Tuning the strain normal to the plane of LiTi2BiO6 (R3) through the biaxial strain in the (0001) plane

The aim of this part of the work was to locate the biaxial strain in the (0001) plane for which the strain normal to the plane of LiTi2BiO6 (R3) equals −0.8 % within a tolerance of 0.1 %. The calculations were carried out with r2SCAN in the unnamed plane-wave code. Since runs are possible only at -2, -1, +1 and +2 %, the answer is restricted to these values.

Starting at −2 %, we obtain 1.1 %. It is known that a crystal that is stretched in a plane usually gets thinner across it. As the current result was too high, this pointed to +1 % as the next setting, and the run there gave −0.5 %. The straight line defined by the last two results crosses the target at approximately +1.6 %, so the next run was made at +2 %, the nearest available setting. It yields −0.8 %. This is close enough to the target of −0.8 % to fall within the tolerance, which ended the search.

A complete record of the runs discussed above is given in the table that follows, in the order of their execution.

| strain (%) | normal strain (%) |
|---|---|
| −2 | 1.1 |
| 1 | −0.5 |
| 2 | −0.8 |